Calculations with LDA in GPAW 26.7.0 were run to find the pressure that brings the band gap of BeS (zinc blende) to 3.699 eV, within 0.006 eV. Structural relaxation preceded the calculations and was done with PBEsol. Calculations can only be run at 0, 3, 6 and 9 GPa.

Starting at 3 GPa, the calculation yields 3.764 eV.
This is above the target, and one run does not show which way to go, so a second run is made at 6 GPa. It gives 3.726 eV.
Drawing a straight line through the last two results puts the target near 8.1 GPa, so the next run is at 9 GPa. It gives 3.695 eV.
That is close enough to 3.699 eV, so the search stops after three runs.